How we picked a crystal by its effective electron mass from crystals that contain indium

The question was which of 14 crystals that contain indium had an effective electron mass of 0.127 mₑ, within 0.010 mₑ. We calculated the effective electron mass one candidate at a time, with r2SCAN in VASP.

From earlier calculations we already had the minimum direct gap of each candidate, listed below.

```
candidate            minimum direct gap (eV)
ScInCu2O4 (P2/m)                        1.72
Sc2Al3InCd3O12 (Cm)                     2.40
Al3InSb2P2 (R3m)                        0.86
ZnIn4CdSe8 (C2)                         1.43
Al3InSb2As2 (P-4m2)                     1.31
ScAl2InSe6 (Cm)                         1.48
AlIn5As2P4 (P3m1)                       0.91
In2Cd3SnO8 (Cm)                         0.78
InBi3Te5Se (Cm)                         0.98
ScInO3 (R-3c)                           2.51
In2CdS4 (I-4)                           2.02
ScGa2In3N6 (C2)                         1.72
Ga2In2AsP3 (Pm)                         0.65
AlGaIn3As3P2 (Cm)                       0.89
```

Earlier results for crystals that contain indium showed that those with a larger minimum direct gap mostly had a larger effective electron mass. We used that to guide the choice.

We started with Sc2Al3InCd3O12, which gave 0.413 mₑ. With the result above the target, we chose Al3InSb2As2, which had a smaller minimum direct gap at 1.31 eV, and got 0.120 mₑ. So this crystal was the one, and the search ended.